Among 10 crystals that contain tungsten, we look for one with a formation energy of -2.2715 eV/atom, within 0.1000 eV/atom. The formation energy is calculated with r2SCAN using VASP 6.6.1, for one candidate after another. Each candidate's mean nearest-neighbour distance has been calculated before, and the values are summarised below.

| candidate | mean nearest-neighbour distance (Å) |
|---|---|
| WMoC2 (R-3m) | 2.179 |
| NbReW (Cmme) | 2.715 |
| CsSrNbWO6 (F-43m) | 2.176 |
| HfWO4 (P4/nmm) | 2.148 |
| TaW3C2N2 (Cm) | 2.191 |
| WTeO6 (P4mm) | 1.858 |
| TaWMo2Si4Ge4 (Imm2) | 2.647 |
| PdPtW6 (P4/mmm) | 2.790 |
| IrWO4 (Cmmm) | 1.972 |
| NaWO3 (cubic perovskite) | 2.104 |

Since earlier results for crystals that contain tungsten show that a larger mean nearest-neighbour distance mostly goes with a higher formation energy, we can use the mean nearest-neighbour distance to guide the choice. First we calculate NbReW and obtain -0.0875 eV/atom. Too high. NaWO3, with a smaller mean nearest-neighbour distance of 2.104 Å, comes next. It yields -2.2829 eV/atom. With this result the search ends: this crystal is the one that was looked for.